For Al2In2BN5 (R3m) I looked for the pressure that gives a minimum direct gap of 0.474 eV, accepting a deviation of up to 0.008 eV. The calculations were done with PBE in CP2K. Runs are available only at 0, 3, 6 and 12 GPa.

At 0 GPa the result is 0.397 eV.

I began at one end of the available settings. The value was too low, so the only settings left to try were on one side, and I continued with 3 GPa. It gave 0.428 eV.

From the last two runs, a linear estimate points to about 7.5 GPa, so I chose 6 GPa as the nearest available setting. It gives 0.455 eV.

That step went the right way but not far enough, so I moved on to 12 GPa. It gives 0.496 eV.

I have to report that none of the settings fits. 6 GPa and 12 GPa are neighbours and bracket 0.474 eV, but both are outside tolerance. Of the two, 6 GPa is closer at 0.455 eV. A linear estimate between them gives about 8.8 GPa.

The table below lists every run described above, in the order I made them.

```
pressure (GPa)  minimum direct gap (eV)
0                                 0.397
3                                 0.428
6                                 0.455
12                                0.496
```